The question now is which of 11 films with (001) faces that contain nickel has a density of states near the Fermi level of 1.04 states/eV per atom, to within 0.03 states/eV per atom. I calculate the density of states near the Fermi level with PBE in GPAW, one candidate at a time.

I start from the mean nearest-neighbour distance of the candidates, which is known from earlier calculations:

| candidate | crystal structure | film | mean nearest-neighbour distance (Å) |
|---|---|---|---|
| NiCu2Sn(001) | Cmcm | 6.5 Å | 2.61 |
| Fe2CoNi(001) | Cmcm | 4.1 Å | 2.38 |
| NiPd2RuGe2(001) | P-4m2 | 19.5 Å | 2.48 |
| Fe2Ni(001) | I4/mmm | 5.5 Å | 2.50 |
| Ni3Si2Ge(001) | – | 8 Å, Ge at the surface | 2.30 |
| Al2NiCuAg(001) | – | 9 Å, Ni at the surface | 2.42 |
| Co3Ni2Si10(001) | C2/m | 8.1 Å | 2.30 |
| V2NiB3(001) | – | 9 Å, Ni at the surface | 1.95 |
| NiPd2IrGe2(001) | P-4m2 | 19.3 Å | 2.48 |
| MnNi2Ge2(001) | Cmcm | 14.9 Å | 2.39 |
| NiIrRu2Ge2(001) | P-4m2 | 18.7 Å | 2.50 |

For films with (001) faces that contain nickel, I know from earlier results that the density of states near the Fermi level mostly rises with the mean nearest-neighbour distance. Where I need a higher density of states near the Fermi level, I pick a candidate whose mean nearest-neighbour distance is larger.

The first candidate is Fe2CoNi(001). It gives 0.87 states/eV per atom. The result is too low. The next candidate should have a larger mean nearest-neighbour distance, so I take NiPd2RuGe2(001), with 2.48 Å, and obtain 0.91 states/eV per atom. The value falls short, so I look for a larger mean nearest-neighbour distance and pick Fe2Ni(001), at 2.50 Å. Its result is 1.03 states/eV per atom. This is near enough to 1.04 states/eV per atom, and I take this crystal as the one sought.